## Finding the biaxial strain in the (110) plane that gives NbW (I4_1/amd) the wanted density

For NbW (I4_1/amd), I'm looking for the biaxial strain in the (110) plane that gives a density of 13.627 g/cm³ ± 0.020 g/cm³, using PBE in CP2K. The runs are limited to the following settings: -3, -2, -1 and 0 %.

The first calculation, at -3 %, gives 13.999 g/cm³. The value so far is too high. Since stretching a crystal usually lowers its density, the next run goes to -1 %, which gives 13.735 g/cm³. The last two runs, joined by a straight line, hit the target at roughly -0.2 %. 0 % is the nearest setting I can use, and it gives 13.618 g/cm³. This one is inside the tolerance, and the search ends with three runs.